## Search over strain along [11-20] under uniaxial stress for a chosen volume per atom of W4Se7S (P3m1)

For W4Se7S (P3m1), the strain along [11-20] under uniaxial stress that gives a volume per atom of 19.150 Å³, within 0.020 Å³, is sought with PBE+D3(BJ) calculations in VASP 6.6.1. Only the settings -3, -2, -1 and 0 % are available for runs.

A first calculation at 0 % yields 19.542 Å³.
The value so far is too high. Since stretching a crystal usually gives it more volume, the next run uses -2 %, which gives 19.275 Å³.
On a straight line through the last two points, the target lies at about -2.9 %. A run at the nearest setting, -3 %, gives 19.137 Å³.
That meets the target of 19.150 Å³ within tolerance. The search stops here, after three runs.